Finding a crystal with a target band gap among crystals that contain copper

Here we search among 10 crystals that contain copper for a crystal with a band gap of 2.91 eV, give or take 0.06 eV. Each candidate is calculated separately with PBE0 in VASP 6.6.1. The structures used here were not relaxed with the same method but had been relaxed beforehand with PBE.

The following table lists the candidates together with their mean atomic mass, which is already known.

<table>
<tr><th>candidate</th><th>structure</th><th>mean atomic mass (u)</th></tr>
<tr><td>Sc2AlCu3O6</td><td>C2/m</td><td>34</td></tr>
<tr><td>K2CuBiBr6</td><td>Fm-3m</td><td>83</td></tr>
<tr><td>Cr4AlCuS8</td><td>F-43m</td><td>40</td></tr>
<tr><td>AlGa2Cu3O6</td><td>C2/m</td><td>38</td></tr>
<tr><td>LiCuBrF</td><td>R3m</td><td>42</td></tr>
<tr><td>Na6CuAgO4</td><td>R-3</td><td>31</td></tr>
<tr><td>AlCuAsBr</td><td>I2_12_12_1</td><td>61</td></tr>
<tr><td>Cu2BiSbS4</td><td>P2_1/m</td><td>73</td></tr>
<tr><td>TaCu3Te2S2</td><td>Cmm2</td><td>86</td></tr>
<tr><td>LiCuBrCl</td><td>R3m</td><td>46</td></tr>
</table>

A helpful pattern comes from earlier results for crystals that contain copper: when the mean atomic mass is higher, the band gap is mostly smaller. We use this to decide where to look.

1. The first candidate is Sc2AlCu3O6, and the calculation gives a band gap of 4.38 eV.
2. Since the result is too high, the next candidate should have a higher mean atomic mass. Cu2BiSbS4, at 73 u, gives 2.06 eV.
3. Estimate by straight line: mean atomic mass ≈ 59 u. Next AlCuAsBr (61 u): 2.70 eV.
4. To bring the value up toward the target, we pick a crystal with a lower mean atomic mass, namely LiCuBrCl with 46 u. It yields 3.78 eV.

At this point the search has come to an end without a match. Judging from the results so far and the rule that guided the search, the crystal we are looking for should have a mean atomic mass between 46 u and 61 u. However, none of the candidates we have not yet tried falls in that range, so there is nothing left to test. The closest result we obtained was that of AlCuAsBr, at 2.70 eV, after four runs in total.